Searching films with (10-10) faces for a target ionisation energy

Here I try to find, out of 12 films with (10-10) faces, one whose ionisation energy is 5.261 eV within 0.100 eV. Each candidate is calculated separately with HSE06@PBE in GPAW. The geometries used here had been relaxed with PBEsol in advance. For each candidate, the band gap is available from earlier calculations:

| candidate | crystal structure | film | band gap (eV) |
|---|---|---|---|
| MgO(10-10) | P6_3/mmc | 12.1 Å | 4.7 |
| MgZnO2(10-10) | R-3m | 3.5 Å | 3.1 |
| Li3N(10-10) | P6/mmm | 12.5 Å | 1.9 |
| PbSnS2(10-10) | R-3m | 7.1 Å | 1.2 |
| AlP(10-10) | wurtzite | 13.4 Å | 2.5 |
| CdSe(10-10) | wurtzite | 14.9 Å | 1.8 |
| Mg2ZnO3(10-10) | P-3m1 | 5.2 Å | 2.9 |
| SnO2(10-10) | P3_121 | 7.6 Å | 2.8 |
| ZnSe(10-10) | wurtzite | 13.8 Å | 2.6 |
| AlSb(10-10) | wurtzite | 3.8 Å | 2.5 |
| AlGa4N5(10-10) | – | 14 Å, Al at the surface | 3.0 |
| BaP2C(10-10) | R-3m | 6.0 Å | 0.5 |

In earlier results for films with (10-10) faces, the ionisation energy mostly rises with the band gap, so a larger band gap points to a higher ionisation energy. I picked candidates on that basis.

ZnSe(10-10) comes first, and its ionisation energy is 6.315 eV. Since the value is above the target, I choose CdSe(10-10), whose band gap is smaller at 1.8 eV. Its result is 6.209 eV. The result is too high. I move to a smaller band gap and try PbSnS2(10-10) (1.2 eV), which gives 5.259 eV. This crystal meets the target of 5.261 eV, which ends the search.